# Picking one of the crystals of space group Fmmm by its density

We have 13 crystals of space group Fmmm to choose from. We want one with a density of 8.48 g/cm³, give or take 0.40 g/cm³. Each candidate is calculated in turn with PBEsol in VASP. The mean atomic mass is already known for every candidate. Here it is:

```
candidate,mean atomic mass (u)
Ba,137.33
Re,186.21
Pd,106.42
Bi,208.98
Tl,204.38
I,126.90
Si,28.09
HCl,18.23
HBr,40.46
Nb2Ru,95.63
Hf,178.49
Be,9.01
Zr,91.22
```

Earlier results for crystals of space group Fmmm show that those with a higher mean atomic mass mostly have a higher density. We use this to guide the choice.

1. First up is HCl, with a density of 1.59 g/cm³.
2. That is too low. So next we pick a crystal with a higher mean atomic mass: Pd, at 106.42 u. It gives 11.19 g/cm³.
3. A linear estimate through the last two points gives a mean atomic mass of about 81.52 u. Among the remaining crystals, Zr is nearest (91.22 u). We get 6.71 g/cm³.
4. From the last two results, a straight line points to a mean atomic mass of roughly 97.23 u. We take Nb2Ru, with 95.63 u, as the closest. It gives 9.87 g/cm³.

After four runs, the search stops here without a match. The results so far, read together with the rule that guided the search, put the wanted mean atomic mass between 91.22 u and 95.63 u. None of the untried candidates falls in that range. The closest result was for Nb2Ru, at 9.87 g/cm³.